### Target maximum zone-centre phonon frequency without LO shift for LaCuO2 (R-3m): scan of biaxial strain in the (0001) plane

Which biaxial strain in the (0001) plane gives LaCuO2 (R-3m) a maximum zone-centre phonon frequency without LO shift of 640.75 cm⁻¹ within 0.50 cm⁻¹? Runs with HSE06 in the unnamed plane-wave code answer this. The available settings are limited to -2.4, -1.2, 0, +1.2 and +2.4 %.

The first run, at 0 %, gives 643.13 cm⁻¹. The result is too high, but a single run does not give the direction. At −2.4 %: 648.23 cm⁻¹. A straight line through the last two results points to about +1.1 %. The nearest setting, +1.2 %, gives 640.77 cm⁻¹. That matches 640.75 cm⁻¹ within tolerance, and the search stops here, after three runs.